Which of 13 crystals that contain lanthanum has a maximum zone-centre phonon frequency without LO shift of 627 cm⁻¹, within 30 cm⁻¹? The maximum zone-centre phonon frequency without LO shift is calculated with PBEsol in the unnamed plane-wave code, one candidate at a time.

The mean nearest-neighbour distance of each candidate is known from earlier calculations and is listed below.

```
candidate,mean nearest-neighbour distance (Å)
Cs2LiLaBr6 (Fm-3m),2.9606
La2O3 (R-3),2.3712
LaScAl2O6 (P-3m1),1.9306
La3PbAs3S (P-6m2),2.8805
La2Al3In (Pmm2),2.8791
LaTaO4 (Pmn2_1),1.9613
LaBi2 (Cmce),3.1940
LaWO4 (Cmmm),2.0206
BaLa2HfO6 (P4/mmm),2.3669
LaPtSb (P-6m2),2.8627
NaLaSn2O6 (P4/mmm),2.1735
La2YScO6 (P2_1/c),2.1701
La2MgGeO6 (R-3),2.0147
```

In earlier results for crystals that contain lanthanum, the mean nearest-neighbour distance and the maximum zone-centre phonon frequency without LO shift mostly move in opposite directions: a larger mean nearest-neighbour distance comes with a lower maximum zone-centre phonon frequency without LO shift. The search uses this.

For the first candidate, LaPtSb, the calculated maximum zone-centre phonon frequency without LO shift is 190 cm⁻¹. A value below the target calls for a smaller mean nearest-neighbour distance. The choice is La2YScO6, whose mean nearest-neighbour distance is 2.1701 Å, and its result is 627 cm⁻¹. The target was 627 cm⁻¹. This crystal meets it within the tolerance, so the search stops here.